Searching among crystals of space group Fmm2 that contain phosphorus for a wanted estimated Vickers hardness

Out of 9 crystals of space group Fmm2 that contain phosphorus, we look for a crystal whose estimated Vickers hardness comes to 6.16 GPa, allowing 0.10 GPa. Its estimated Vickers hardness is computed candidate by candidate with PET-OMat-S in UPET 0.3.1. The bulk modulus of every candidate is already known from earlier calculations, as the following table shows.

```
candidate      bulk modulus (GPa)
Al2Ga5InSb2P6               64.42
Al2Ga2As3P                  67.02
Al2Ga2AsP3                  74.59
Al4Sb2AsP                   59.56
Ga2B2SbP3                   95.17
Al3BAs2P2                   87.45
Ga2B2Sb3P                   72.58
AlB3As2P2                  118.43
Al2GaIn5Sb2P6               57.91
```

Since earlier results for crystals of space group Fmm2 that contain phosphorus show that a higher bulk modulus mostly goes with a higher estimated Vickers hardness, the bulk modulus of each candidate serves as a guide in choosing which one to try.

Our first calculation is for Al2Ga2AsP3, and it returns an estimated Vickers hardness of 6.92 GPa. Being above the target, the result points toward a lower bulk modulus, so we calculate Al2Ga2As3P (67.02 GPa) and find 6.22 GPa. With that, the search is over, since this crystal matches the target within the tolerance after two runs.